Target mean nearest-neighbour distance of TaSi2C3 (P3m1) and the corresponding biaxial strain in the (0001) plane

The question is at which biaxial strain in the (0001) plane the mean nearest-neighbour distance of TaSi2C3 (P3m1) comes to 1.919 Å, within 0.001 Å. It was answered by calculations with PBEsol using the unnamed plane-wave code. No settings other than -2.4, -1.6, -0.8 and 0 % can be used in the calculations.

Initially, a value of 1.936 Å was obtained at 0 %. Because stretching a crystal usually moves its atoms apart, a value that is too high indicates on which side the next setting should lie. Accordingly, -0.8 % was tried, with a result of 1.932 Å. The last step went in the right direction but not far enough, so the next run was made further on, at -1.6 %. It gave 1.926 Å. According to a straight line through the two latest results, the target lies at about -2.53 %. At -2.4 %, the nearest possible setting, 1.919 Å was obtained. As this falls within the tolerance, no further settings were examined.